The task here is to find the biaxial strain in the (001) plane at which HfTa2Nb2N5 (I4mm) has a volume per atom of 11.07 Å³, allowing 0.02 Å³ either way. The calculations use MACE-MPA-0 in MACE 0.3.16. I can only run the calculation at the following settings: -1.6, -0.8, 0, +0.8 and +1.6 %.

A run at 0 % comes first, and it yields 11.16 Å³. My result is too high at this point. Since stretching a crystal usually gives it more volume, the next setting should be −1.6 %. It gives 10.99 Å³.

From the last two runs, a straight line suggests about −0.85 %. I take −0.8 %, the nearest available setting, which gives 11.07 Å³. The result is close enough to the target, so I end the search after three runs.